It is to be determined at which strain along [0001] under uniaxial stress a volume per atom of 23.84 Å³ ± 0.01 Å³ is obtained for Al4SbAs2P (R3m). PBEsol calculations are run in VASP for this. Runs can be performed at the following settings only: -0.5, 0, +0.5 and +1 %.

First, 0 % is tried. This gives 23.77 Å³. It is known that stretching a crystal usually gives it more volume. With the current value too low, the search was therefore moved to +0.5 %, which gave 23.84 Å³. The target of 23.84 Å³ is reached within the tolerance. No further settings were tried.